My aim is a crystal among 12 crystals of space group Imm2 that contain phosphorus with a density of 2.25 g/cm³, give or take 0.10 g/cm³. I run PBE+D3(BJ) calculations in CP2K for one candidate after another.

The candidates are listed below with their known values of mean atomic mass.

| candidate | mean atomic mass (u) |
|---|---|
| AlB3P4 | 22.9 |
| Al5AsP4 | 33.4 |
| In5SbAs2P2 | 90.8 |
| AlB7P8 | 21.9 |
| GaIn2Sb2P | 95.6 |
| Ga5As3P2 | 63.5 |
| In3SbP2 | 88.0 |
| In5AsP4 | 77.3 |
| In5As3P2 | 86.1 |
| Ga3AsP2 | 57.7 |
| GaIn2As2P | 80.0 |
| Al2GaAs2P | 50.8 |

Among crystals of space group Imm2 that contain phosphorus, earlier results show that a higher mean atomic mass mostly goes with a higher density. I let this guide which candidate to try.

1. I started with Al2GaAs2P. Its density comes out as 3.83 g/cm³.
2. The value is above the target. I therefore chose AlB7P8, with its lower mean atomic mass of 21.9 u, and got 2.24 g/cm³.

This is the crystal I was looking for, so the search ends after two runs.